### Search among crystals of two elements for a given minimum direct gap

We seek, among 10 crystals of two elements, one whose minimum direct gap is 5.58 eV within 0.20 eV, calculating the minimum direct gap of one candidate at a time with HSE06@PBE in GPAW. The crystal structures were relaxed beforehand with r2SCAN. The mean atomic mass of each candidate is already known:

```
candidate,mean atomic mass (u)
InS (Pnnm),73.44
SiO2 (Cc),20.03
MgS (rock salt),28.18
GeO2 (Pbcn),34.88
BeF2 (fluorite),15.67
CsAu (CsCl type),164.94
PbCl2 (rutile),92.70
Lu2Se3 (R-3c),117.37
CaBr2 (rutile),66.63
ZnS (wurtzite),48.72
```

Trend for crystals of two elements from earlier results: higher mean atomic mass, mostly smaller minimum direct gap. The candidates are chosen accordingly.

1. First candidate: SiO2, with a minimum direct gap of 7.53 eV.
2. Too high, so a crystal with a higher mean atomic mass is next: CaBr2, with mean atomic mass 66.63 u. It gives 5.69 eV.

The target is 5.58 eV, and this crystal meets it. Total: two runs.